### Finding the strain along [001] under uniaxial stress at which Cd5SeS4 (Imm2) has the desired minimum direct gap

The aim is to find the strain along [001] under uniaxial stress at which the minimum direct gap of Cd5SeS4 (Imm2) comes to 0.735 eV, within 0.004 eV. Calculations with PBEsol in GPAW are used for this. The runs are restricted to the settings -2.4, -1.2, 0, +1.2 and +2.4 %. Intermediate values cannot be computed.

Starting at 0 %, the result is 0.790 eV. Too high. With one run only, the direction is unclear, and a second run at -2.4 % is made. It yields 0.818 eV. The change moved away from the target. A run on the other side, at +2.4 %, gives 0.734 eV. Since this is within the tolerance, the search is closed, having taken three runs in total. For exactly 0.735 eV, interpolation between the runs gives a setting of about +2.36 %.